Calculations with r2SCAN in VASP are made one candidate at a time, to find which of 11 crystals of space group P3m1 has a minimum optical phonon frequency of 175.0 cm⁻¹, within 2.0 cm⁻¹. Earlier calculations already give the mean nearest-neighbour distance of each candidate, as the table shows.

<table>
<tr><th>candidate</th><th>mean nearest-neighbour distance (Å)</th></tr>
<tr><td>Al4Sb2AsP</td><td>2.50</td></tr>
<tr><td>HgCdTe2</td><td>2.84</td></tr>
<tr><td>Si3Ge2Sn</td><td>2.41</td></tr>
<tr><td>B4Sb2AsP</td><td>2.10</td></tr>
<tr><td>GaBPN</td><td>1.78</td></tr>
<tr><td>In4Sb2AsP</td><td>2.68</td></tr>
<tr><td>In3P2N</td><td>2.36</td></tr>
<tr><td>In2PN</td><td>2.28</td></tr>
<tr><td>Ga4Sb2AsP</td><td>2.49</td></tr>
<tr><td>InBSbN</td><td>1.90</td></tr>
<tr><td>In4SbAs2P</td><td>2.64</td></tr>
</table>

A useful pattern holds for crystals of space group P3m1 in earlier results: a larger mean nearest-neighbour distance mostly comes with a lower minimum optical phonon frequency.

To begin, In3P2N is calculated. Its minimum optical phonon frequency is 46.8 cm⁻¹.

Since the value is below the target, InBSbN follows, its mean nearest-neighbour distance of 1.90 Å being smaller. It returns 67.7 cm⁻¹.

Below the target, then. Next in line is GaBPN, chosen for its smaller mean nearest-neighbour distance of 1.78 Å, and it gives 173.8 cm⁻¹.

That matches the target of 175.0 cm⁻¹, so this crystal is the one sought.